Which of 11 crystals of space group Cmmm has a shear modulus of 87.2 GPa, within 3.0 GPa? We answer this by calculating candidates one by one with SevenNet-l3i5 in SevenNet 0.13.0.

The table below lists the mean nearest-neighbour distance of each candidate, taken from earlier calculations.

```
candidate  mean nearest-neighbour distance (Å)
MgHgF4                                  2.0756
ZnCd3F8                                 2.1471
YSc2In2N5                               2.2954
SnSiO4                                  1.8486
NbW                                     2.8016
TiMo                                    2.7330
RuGeO4                                  1.9359
VGeO4                                   1.9103
WMo2O9                                  1.9260
Ge4TeSe3                                2.8496
BiVO4                                   2.0000
```

For crystals of space group Cmmm, a larger mean nearest-neighbour distance mostly goes with a lower shear modulus, as earlier results show. We use this to choose among the candidates. The search opens with MgHgF4, whose shear modulus is 17.1 GPa. This is too low, so we turn to a crystal with a smaller mean nearest-neighbour distance: SnSiO4, with 1.8486 Å. It gives 122.0 GPa. From a linear estimate based on the last two candidates, a mean nearest-neighbour distance of about 1.9239 Å should meet the target. The nearest remaining crystal is WMo2O9, with 1.9260 Å, and its result is 93.8 GPa. Following a straight line through the previous two results leads to a mean nearest-neighbour distance of about 1.9441 Å, so the next candidate is RuGeO4, at 1.9359 Å. It gives 85.3 GPa. It matches the target of 87.2 GPa, and the search stops with this crystal.